Sc3In2N5 (R-3m): which pressure gives a lattice parameter c of 38.4045 Å, to within 0.0300 Å? Calculations with PBEsol in VASP 6.6.1 should answer this. Only 0, 2, 4 and 8 GPa can be run, and nothing else is available.

The first calculation, at 0 GPa, comes out at 38.9081 Å. As the value is too high and pressure usually shortens the lattice parameters, the search moves to 4 GPa. This gives 38.6404 Å. Drawing a straight line through the last two points puts the target near 7.5 GPa. The closest setting on offer is 8 GPa. Result: 38.3953 Å. Inside the tolerance, so search finished. Total: three runs.

Each of the runs above appears in the following table, in chronological order.

<table>
<tr><th>pressure (GPa)</th><th>c (Å)</th></tr>
<tr><td>0</td><td>38.9081</td></tr>
<tr><td>4</td><td>38.6404</td></tr>
<tr><td>8</td><td>38.3953</td></tr>
</table>